Question: which of 15 crystals of four elements has an elastic constant C11 of 113.0 GPa, within 20.0 GPa? The elastic constant C11 is calculated with SevenNet-l3i5 in SevenNet, one candidate at a time. Earlier calculations give the mean nearest-neighbour distance of each candidate:

| candidate | mean nearest-neighbour distance (Å) |
|---|---|
| Hf2TiC2N (P-3m1) | 2.2523 |
| NaHf2BiO6 (Fm-3m) | 2.2252 |
| LiMn4CuS8 (F-43m) | 2.3017 |
| Al8SbAs3P4 (R3m) | 2.4202 |
| HgSnPb4S6 (P-3m1) | 2.9282 |
| Li2NbSbS6 (R3) | 2.4162 |
| TiMn2SnO6 (R3) | 2.0169 |
| Sr3ZrTi2O9 (P-3m1) | 2.1413 |
| Cs2LiLuCl6 (R-3m) | 2.8143 |
| ZnCr4SnC2 (P-6m2) | 2.1779 |
| ZrHf2C2N (P-3m1) | 2.2926 |
| Y2Hf2InN5 (R-3m) | 2.3424 |
| Sr2TiPbO6 (P4mm) | 2.1108 |
| KGdRu2O6 (P4/mmm) | 2.1232 |
| HfTaNbC3 (I4mm) | 2.2449 |

Earlier results for crystals of four elements show that a larger mean nearest-neighbour distance mostly goes with a lower elastic constant C11, which guides the choice. HfTaNbC3 comes first. Its elastic constant C11 is 491.4 GPa. To come down, the next choice is HgSnPb4S6, whose mean nearest-neighbour distance of 2.9282 Å is larger. It gives 51.9 GPa. A straight line through the last two results puts the target at a mean nearest-neighbour distance of about 2.8332 Å. Of those left, Cs2LiLuCl6 comes nearest (2.8143 Å) and gives 27.3 GPa. Cs2LiLuCl6 breaks the rule of thumb and moves away from the target. Since mean nearest-neighbour distance is not all that counts, the search goes on. Since the result falls short of the target, the next candidate is chosen with a smaller mean nearest-neighbour distance. This is Al8SbAs3P4, with a mean nearest-neighbour distance of 2.4202 Å, and its calculation yields 119.9 GPa. That matches the target of 113.0 GPa, so this is the crystal sought, found after four runs.